We seek the biaxial strain in the (0001) plane for which the volume per atom of NaS (P6_3/mmc) equals 22.54 Å³ within 0.04 Å³. The calculations are done with PET-OMat-S using UPET. The set of possible settings was limited to -0.5, 0, +0.5 and +1 %.

We begin at +0.5 %. The result is 22.78 Å³. The result so far is too high. It is known that stretching a crystal usually gives it more volume. The next run therefore uses −0.5 %. It gives 22.43 Å³. Fitting a straight line to the last two runs points to about −0.19 %. We take 0 % as the nearest option. The result is 22.61 Å³. Between −0.5 % and 0 % there is no further setting to try. The target of 22.54 Å³ falls between their results, yet neither is close enough. Of the two, 0 % comes closest with 22.61 Å³. A straight line through both results crosses the target at roughly −0.19 %.